The aim is to find the share of Hf replaced by Ti that brings the band gap of HfO2 (P4_2/nmc) to 4.4 eV, to within 0.1 eV. Calculations use PBEsol in GPAW. Any run has to use one of 0, 25, 50, 75 and 100 %.

A first run at 100 % returns 2.4 eV. Because the first run already sat at one end of the range and came out too low, the search can only move to one side. With 75 %, the result is 2.5 eV.

The direction was right, so we push on to 25 %, which gives 3.4 eV. That moved toward the target without reaching it. Further on, 0 % gives 4.4 eV. That is close enough to the target of 4.4 eV, and the search stops here.

The runs described above are listed below in the order they were made.

```
share replaced (%),band gap (eV)
100,2.4
75,2.5
25,3.4
0,4.4
```